Searching over the biaxial strain in the (001) plane for a wanted minimum optical phonon frequency in MgF2 (rutile)

The question is at what biaxial strain in the (001) plane the minimum optical phonon frequency of MgF2 (rutile) equals 61.30 cm⁻¹, give or take 2.00 cm⁻¹. Each run is a PBEsol calculation in the unnamed code. Only a fixed set of settings can be run here: -3.6, -2.4, -1.2 and 0 %.

The first run, at 0 %, gives 84.61 cm⁻¹. Too high on the first run, at the edge of the range. Only one direction is left to search. With -1.2 %, the result is 73.86 cm⁻¹. Drawing a straight line through the last two results gives roughly -2.6 %. The nearest setting we can use is -2.4 %, and it gives 60.27 cm⁻¹. Good enough. The search is finished.